# Screening crystals that contain aluminium for a target band gap

The question is which of 15 crystals that contain aluminium has a band gap of 1.748 eV, within 0.100 eV. I calculate the band gap with LDA (VWN) in FLEUR MaX-R8.1, one candidate at a time. Structural relaxation was done separately, with r2SCAN, before the calculations reported here. I start from the mean atomic mass, which is available for all candidates:

```
candidate     structure  mean atomic mass (u)
AlP            wurtzite                  29.0
AlBP2              P3m1                  24.9
Al2GaInP4          Amm2                  45.3
Sc2AlIn3N6         Amm2                  45.4
Al3Ir              R-3m                  68.3
Ta3Al2C5           C2/m                  65.7
AlP         zinc blende                  29.0
AlGaAsN            P3m1                  46.4
GaAlAs2           P-4m2                  61.6
Al5InN6          P4/mmm                  27.8
AlInP2            P-4m2                  50.9
AlP           rock salt                  29.0
TaNb2AlCN3         Pmm2                  56.0
AlInO3             C2/m                  38.0
YAlO3              P3m1                  32.8
```

Earlier results for crystals that contain aluminium show that those with a higher mean atomic mass mostly have a smaller band gap. This relation guides the choice among the candidates.

The first calculation, for TaNb2AlCN3, gives a band gap of 0.000 eV. Since the result is below the target, I picked a crystal with a lower mean atomic mass: AlP (wurtzite), at 29.0 u. It gives 1.811 eV. That matches the target of 1.748 eV, and the search ends after two runs.